Calculations with r2SCAN+SOC in the unnamed plane-wave code are made for one candidate at a time to find which of 14 crystals of space group R-3m has a density of 6.812 g/cm³ to within 0.200 g/cm³. The mean atomic mass is already known for all candidates and is listed as follows.

```
candidate,mean atomic mass (u)
RbBiO2,81.61
Pt3Ru2,157.48
GeB4,23.17
HfZn3Al3,65.08
ZrTiC2,40.78
ZrHfC2,73.43
InCuTe2,108.39
InCu2N,63.98
CuSbTe2,110.13
LiBiO2,61.98
SiB4,14.27
CuSbSe2,85.81
CuSbS2,62.36
Ti3Mo2,67.10
```

The choice of candidates follows a trend seen earlier for crystals of space group R-3m. Where the mean atomic mass is higher, the density is mostly higher as well.

CuSbS2 is calculated first and gives 5.481 g/cm³. Below target. The next candidate, ZrHfC2, has a higher mean atomic mass of 73.43 u and returns 9.556 g/cm³. A straight line through the last two results puts the target at a mean atomic mass of about 65.98 u. Of the remaining candidates, HfZn3Al3 (65.08 u) is nearest. It gives 6.054 g/cm³. The value falls short of the target. Next is Ti3Mo2, which has a higher mean atomic mass (67.10 u). Result: 6.878 g/cm³. That matches the target of 6.812 g/cm³, so this crystal is the one sought. The search is complete after four runs.